## Al2InAsP2 (I-4m2): strain normal to the plane controlled by biaxial strain in the (001) plane

Target: a strain normal to the plane of −4.3 % ± 0.4 % for Al2InAsP2 (I-4m2). Setting varied: biaxial strain in the (001) plane. Method: GFN1-xTB, run in tblite 0.8.0. The accessible settings are limited to -3, -1.5, +1.5 and +3 %.

A first run at +1.5 % yields −2.2 %. The result so far is too high. As a crystal that is stretched in a plane usually gets thinner across it, the search moves to +3 %, which yields −4.5 %. The result is close enough to −4.3 %, and the search is complete after two runs. For exactly −4.3 %, interpolation between runs gives about +2.87 %.